### Tuning the lattice parameter c of SiO2 (P4_12_12) by share of Si replaced by Fe

The target is a lattice parameter c of 7.013 Å for SiO2 (P4_12_12), with a tolerance of 0.008 Å. The share of Si replaced by Fe is varied between runs, each calculated with r2SCAN in the unnamed code. At settings other than 0, 6.25, 12.5 and 25 %, no runs could be done.

At 6.25 %, the first calculation yields 6.996 Å.
Being too low, the result calls for a change of setting whose direction is not yet known. The run at 12.5 % gives 7.017 Å.
Since this value satisfies the tolerance, the search terminates after two runs.
Between the runs, exactly 7.013 Å is reached at an interpolated setting of about 11.31 %.